Screening crystals of space group Im-3m for a specified volume per atom

This record addresses the following question: which of 13 crystals of space group Im-3m has a volume per atom of 22.1 Å³, within 0.2 Å³? The volume per atom is calculated for one candidate at a time with PBE+U in VASP 6.6.1. For every candidate, the mean atomic mass is available in advance, as shown here.

```json
[
  {"candidate": "Gd3Ni6Ge2", "mean atomic mass (u)": 88.1},
  {"candidate": "K4Mn3ZnF12", "mean atomic mass (u)": 30.7},
  {"candidate": "Eu4Rh7As6", "mean atomic mass (u)": 104.6},
  {"candidate": "Eu3Ni6Si2", "mean atomic mass (u)": 78.6},
  {"candidate": "Mn3SbF12", "mean atomic mass (u)": 32.2},
  {"candidate": "Rb4Mn3ZnF12", "mean atomic mass (u)": 40.0},
  {"candidate": "Gd4Ga12Ir", "mean atomic mass (u)": 97.5},
  {"candidate": "Gd3Al2Au6", "mean atomic mass (u)": 155.2},
  {"candidate": "Gd3Ni6Si2", "mean atomic mass (u)": 80.0},
  {"candidate": "Gd6Al4Pt13", "mean atomic mass (u)": 156.0},
  {"candidate": "Ba4V3AgO12", "mean atomic mass (u)": 50.1},
  {"candidate": "Gd4Ga6Ir7", "mean atomic mass (u)": 140.8},
  {"candidate": "Na4MnCu3F12", "mean atomic mass (u)": 28.3}
]
```

The choice of candidate is guided by earlier results for crystals of space group Im-3m: where the mean atomic mass is higher, the volume per atom is mostly larger as well.

Calculated first, Gd4Ga12Ir has a volume per atom of 19.3 Å³. Too low, so the search moves to a higher mean atomic mass. Gd3Al2Au6, with 155.2 u, gives 22.1 Å³. With this result the target of 22.1 Å³ is met within the tolerance, and this crystal is therefore the answer.